## Tuning the volume per atom of SiSn2 (Imma) by strain along [010] under uniaxial stress

We search for the strain along [010] under uniaxial stress at which the volume per atom of SiSn2 (Imma) reaches 29.23 Å³ within 0.01 Å³, computing each run with GFN1-xTB in tblite 0.8.0. Runs are possible only at -0.5, 0, +0.5 and +1 %, and the search therefore stays within this set.

We start at 0 % and obtain 29.27 Å³.

So far the value is too high. We know that stretching a crystal usually gives it more volume. The next run therefore uses -0.5 % and returns 29.23 Å³.

With this result inside the tolerance around the target of 29.23 Å³, the search concludes after two runs.